Which of 15 crystals of space group P31m that contain oxygen has a mean nearest-neighbour distance of 1.99 Å, within 0.02 Å? The mean nearest-neighbour distance is calculated with PBE in VASP, one candidate at a time.

Each candidate's mean atomic mass is known beforehand and given in the table.

\begin{tabular}{lr}
\hline
candidate & mean atomic mass (u) \\
\hline
Na2SeO & 35.2 \\
Na2TeO & 47.4 \\
Zn5BeO6 & 36.0 \\
Zn5CdO6 & 44.6 \\
Cs3As5O9 & 54.0 \\
Na2SO & 23.5 \\
Li3Al2GaO6 & 20.0 \\
K6SO5 & 28.9 \\
Li4Se6CO & 44.1 \\
Mg5ZnO6 & 23.6 \\
Li3AlGa2O6 & 23.6 \\
CaZn5O6 & 38.6 \\
Li4CS6O & 20.7 \\
ZnBe5O6 & 17.2 \\
LuY2Bi3O9 & 74.9 \\
\hline
\end{tabular}

The choice is guided by earlier results for crystals of space group P31m that contain oxygen: in these, a higher mean atomic mass mostly accompanies a larger mean nearest-neighbour distance. First, K6SO5 is calculated, giving 2.18 Å. The value lies above the target. The next candidate has a lower mean atomic mass: Li3Al2GaO6, at 20.0 u, which gives 1.80 Å. Since the result is too low, Mg5ZnO6 is chosen next for its higher mean atomic mass of 23.6 u. The result is 1.99 Å. This lies within the tolerance of the target, and the crystal is the one looked for. The search ends after three runs.